# Which strain along [11-20] under uniaxial stress gives WS2 (P6_3/mmc) the minimum direct gap we want

Here's the question. At what strain along [11-20] under uniaxial stress does the minimum direct gap of WS2 (P6_3/mmc) reach 1.77 eV, within 0.01 eV? We answer it with PBE calculations in CP2K 2026.2. We didn't relax the structures in this step. They'd been relaxed with PBE+D3(BJ) before. The choices are -2.4, -1.2, 0, +1.2 and +2.4 %. Those are the only settings we can run.

Start with +2.4 %. It comes out at 1.71 eV. Too low at the extreme setting. So we can drop that end and look only the other way. +1.2 % is next. The result is 1.77 eV. That is inside the tolerance. We end the search after two runs.